Which of 11 crystals that contain arsenic has a Young's modulus of 95.95 GPa, within 2.00 GPa? The Young's modulus is calculated with PET-OMat-S in UPET, one candidate at a time. For each candidate, the mean nearest-neighbour distance from earlier calculations is as follows:

| candidate | structure | mean nearest-neighbour distance (Å) |
|---|---|---|
| MgSiSbAs | I2_12_12_1 | 2.52 |
| Si3As4 | P-43m | 2.43 |
| Ga3In2As3P2 | Cm | 2.47 |
| Sr2GaAsN4 | P4mm | 2.07 |
| ZnAg2HgAs2S6 | P1 | 2.36 |
| In4SbAs2P | R3m | 2.67 |
| K4ZnAsP | R3m | 2.89 |
| SrCaAsCl | Pmmm | 2.92 |
| Ga6In6SbAs2P9 | Pm | 2.47 |
| Al6Sb4AsP | Pm | 2.55 |
| KAsS2 | R-3m | 2.77 |

In earlier results for crystals that contain arsenic, those with a larger mean nearest-neighbour distance mostly have a lower Young's modulus. The choice of candidate follows this trend.

1. For Ga3In2As3P2, the first candidate, the Young's modulus comes out as 87.26 GPa.
2. This is too low, so the next candidate has a smaller mean nearest-neighbour distance: ZnAg2HgAs2S6, at 2.36 Å. It gives 40.02 GPa.
3. For ZnAg2HgAs2S6, the result moved away from the target. The mean nearest-neighbour distance is only a rough guide, and another candidate comes next. A smaller mean nearest-neighbour distance should raise the result, so Sr2GaAsN4 (2.07 Å) follows and gives 96.49 GPa.

The search ends here. This crystal meets the target of 95.95 GPa.